Suppose we need a mean nearest-neighbour distance of 1.816 Å, within 0.050 Å, and have 12 crystals of space group Amm2 to choose from. Using r2SCAN+rVV10 in VASP, we calculate the mean nearest-neighbour distance of one candidate after another.

Here are the candidates with their known mean atomic mass:

| candidate | mean atomic mass (u) |
|---|---|
| Pb2SeS | 131.4 |
| WMo3O12 | 41.5 |
| GaB5P3N3 | 21.6 |
| Y3BiSe2O4 | 69.8 |
| AlB5P3N3 | 18.0 |
| Al2PN | 24.7 |
| SnPbTe2 | 145.3 |
| Al2B4P3N3 | 19.3 |
| Mo2Si3Ge | 58.1 |
| Si5C7 | 18.7 |
| RbNaTa2O6 | 56.6 |
| InB5P3N3 | 25.3 |

Among crystals of space group Amm2, a higher mean atomic mass mostly goes with a larger mean nearest-neighbour distance, according to earlier results. This helps us choose.

Starting with InB5P3N3, we get a mean nearest-neighbour distance of 1.643 Å.

Since the value is too low, the next candidate has a higher mean atomic mass: RbNaTa2O6 with 56.6 u, giving 2.139 Å.

Fitting a straight line to the last two points suggests a mean atomic mass of about 36.2 u. The candidate closest to that is WMo3O12 (41.5 u): 1.797 Å.

That is close enough to the target of 1.816 Å, so this crystal is the answer.